A crystal with a target maximum zone-centre phonon frequency without LO shift from a set of crystals of two elements

The aim is to find which of 11 crystals of two elements has a maximum zone-centre phonon frequency without LO shift of 869.0 cm⁻¹, within 30.0 cm⁻¹. The maximum zone-centre phonon frequency without LO shift is calculated with CHGNet 0.3.0 in the chgnet package, one candidate at a time. The table lists the known mean atomic mass of every candidate.

| candidate | mean atomic mass (u) |
|---|---|
| Pt2Rh (CdI2 type) | 164.4 |
| AuSn (NiAs type) | 157.8 |
| FeIr3 (Cu3Au type) | 158.1 |
| MnAu2 (I4/mmm) | 149.6 |
| GeO2 (P6_222) | 34.9 |
| MgF2 (rutile) | 20.8 |
| CaB6 (Pm-3m) | 15.0 |
| ZnTe (zinc blende) | 96.5 |
| NaH (rock salt) | 12.0 |
| NbN (WC type) | 53.5 |
| AlN (rock salt) | 20.5 |

In crystals of two elements, earlier results link a higher mean atomic mass mostly to a lower maximum zone-centre phonon frequency without LO shift. This trend guides which candidate comes next.

1. The first candidate is CaB6, with a maximum zone-centre phonon frequency without LO shift of 1319.7 cm⁻¹.
2. The value is above the target. A candidate with a higher mean atomic mass, NbN at 53.5 u, gives 514.0 cm⁻¹.
3. Linear estimation from the last two results suggests a mean atomic mass near 36.5 u. Among the remaining crystals, GeO2 with 34.9 u is closest and gives 888.8 cm⁻¹.

The result meets the target of 869.0 cm⁻¹ within tolerance, and the search ends with this crystal after three runs.